Searching crystals that contain palladium for a target mean nearest-neighbour distance

We ask which of 11 crystals that contain palladium has a mean nearest-neighbour distance of 2.78 Å, within 0.01 Å. We compute the mean nearest-neighbour distance for one candidate at a time with PBEsol in GPAW.

The following table gives the known mean atomic mass for all candidates.

```
candidate          mean atomic mass (u)
Cu4Pd (P4_2/m)                       72
Mn2Pd5Pt (P4/mmm)                   105
MnCo2Pd (P2_1/m)                     70
Ni3PdSi4 (Amm2)                      49
CoNiPd2Ge4 (Pm)                      78
LuPd2Si2 (I4/mmm)                    89
TiPdSi2 (Pmn2_1)                     53
PdSi (I4/mcm)                        67
Pd2RhIr (C2/m)                      127
FeNiPdPt (Pmmm)                     104
Zr6ZnPd (Pm-3)                       90
```

In earlier results for crystals that contain palladium, a higher mean atomic mass usually accompanies a larger mean nearest-neighbour distance. Candidates are chosen with this in mind.

We start with TiPdSi2, which gives 2.53 Å. Since the value is below the target, we try Zr6ZnPd, with a higher mean atomic mass of 90 u. This gives 2.78 Å. This crystal is therefore the one sought, and the search ends.